Which of 11 crystals that contain tin has a transverse speed of sound of 2.5 km/s, within 0.1 km/s? To answer this, we run optB88-vdW calculations in CP2K, one candidate at a time. The table below lists the mean nearest-neighbour distance for each candidate, taken from earlier calculations.

| candidate | structure | mean nearest-neighbour distance (Å) |
|---|---|---|
| GeSn2Te2Se | P-3m1 | 3.0787 |
| SnPbO3 | cubic perovskite | 2.2445 |
| MgSnO3 | cubic perovskite | 2.1836 |
| CsSnICl2 | P4/mmm | 3.1200 |
| SnC | zinc blende | 2.2186 |
| ZrPdSn | half-Heusler | 2.7828 |
| HfPdSn | half-Heusler | 2.7654 |
| SiSn | zinc blende | 2.6408 |
| TiPdSn | half-Heusler | 2.7031 |
| SiSnC2 | P-4m2 | 1.9995 |
| BaSnO3 | cubic perovskite | 2.2769 |

Earlier results show a trend for crystals that contain tin. When their mean nearest-neighbour distance is larger, their transverse speed of sound is mostly lower, so I let this guide the choice. We begin the search with CsSnICl2. Its transverse speed of sound comes out as 1.6 km/s. With the result below the target, we turn to a smaller mean nearest-neighbour distance. The candidate HfPdSn has a mean nearest-neighbour distance of 2.7654 Å and gives 2.3 km/s. Drawing a straight line through the last two points, we find the target at a mean nearest-neighbour distance of roughly 2.6641 Å. We choose SiSn, whose mean nearest-neighbour distance of 2.6408 Å lies closest, and obtain 3.0 km/s. A linear estimate from the last two results points to a mean nearest-neighbour distance of about 2.7298 Å. TiPdSn comes closest among those left, with 2.7031 Å, and gives 2.4 km/s. This matches 2.5 km/s within the tolerance, so the search ends here after four runs.